## Searching crystals that contain cadmium for a given density

I ask which of 12 crystals that contain cadmium has a density of 9.272 g/cm³, within 0.200 g/cm³, and calculate the density for one candidate at a time with PET-OMat-S in UPET. Known beforehand is the mean atomic mass of each candidate. It is listed here.

```json
[
  {"candidate": "Cd2TeS", "structure": "P4/mmm", "mean atomic mass (u)": 96},
  {"candidate": "CdCo4O5", "structure": "I-4m2", "mean atomic mass (u)": 43},
  {"candidate": "Cd2Pt10AsP", "structure": "I4/mmm", "mean atomic mass (u)": 163},
  {"candidate": "CdSn2Pb3Te4Se2", "structure": "Cmmm", "mean atomic mass (u)": 137},
  {"candidate": "Ce4CdCu2Au", "structure": "Pmmm", "mean atomic mass (u)": 125},
  {"candidate": "CdPbSeS", "structure": "Cm", "mean atomic mass (u)": 108},
  {"candidate": "CdSnF6", "structure": "R-3", "mean atomic mass (u)": 43},
  {"candidate": "Zn4CdTe2Se2S", "structure": "Cm", "mean atomic mass (u)": 82},
  {"candidate": "AlCd", "structure": "R-3m", "mean atomic mass (u)": 70},
  {"candidate": "MgZn2Cd2CoO6", "structure": "Cm", "mean atomic mass (u)": 45},
  {"candidate": "Cd3Te2Se", "structure": "Imm2", "mean atomic mass (u)": 112},
  {"candidate": "ZnBe2CdTe2Se2", "structure": "Cm", "mean atomic mass (u)": 76}
]
```

Earlier results for crystals that contain cadmium show that those with a higher mean atomic mass mostly have a higher density, and I use this to guide the choice.

I start with CdCo4O5 and obtain 5.430 g/cm³. That is too low, so I turn to a crystal with a higher mean atomic mass: Zn4CdTe2Se2S, whose mean atomic mass is 82 u. It gives 5.159 g/cm³. This goes against the rule: Zn4CdTe2Se2S lies further from the target than before. So mean atomic mass alone does not settle the matter, and I continue. To bring the value up I take Ce4CdCu2Au, whose mean atomic mass of 125 u is higher. It yields 9.217 g/cm³. This crystal meets the target of 9.272 g/cm³, so the search ends here.